## The elastic constant C13 of crystals that contain tin: a search for a given value

Calculations with MACE-MPA-0+D3(BJ) in MACE are performed on one candidate at a time to find which of 11 crystals that contain tin has an elastic constant C13 of 159 GPa, within 5 GPa.

The mean nearest-neighbour distance of each candidate, known from earlier calculations, is listed in the following table.

| candidate | structure | mean nearest-neighbour distance (Å) |
|---|---|---|
| Zr2HfSnO8 | I-4 | 2.05 |
| Sn4SeS7 | R3m | 2.58 |
| SnSb2O6 | R3 | 2.05 |
| RbKSn2O3 | R-3m | 2.36 |
| ZrSn3Se8 | P-3m1 | 2.71 |
| Ti2SnPbO6 | P4/mmm | 2.13 |
| Hg2GeSnP4 | I-4 | 2.41 |
| SnSiO4 | I4_1md | 1.81 |
| ZnSnO3 | R3m | 2.05 |
| Sn2Se3S | P3m1 | 2.67 |
| Sn2TeS3 | R-3m | 2.64 |

For crystals that contain tin, it is known from earlier results that the elastic constant C13 is mostly lower where the mean nearest-neighbour distance is larger. This relation served as a guide in the search.

The first candidate is RbKSn2O3, for which an elastic constant C13 of 6 GPa is obtained.

This result is too low, so a crystal with a smaller mean nearest-neighbour distance is taken next: SnSiO4, with a mean nearest-neighbour distance of 1.81 Å. It gives 162 GPa.

This crystal meets the target within the tolerance and is thus the one being looked for.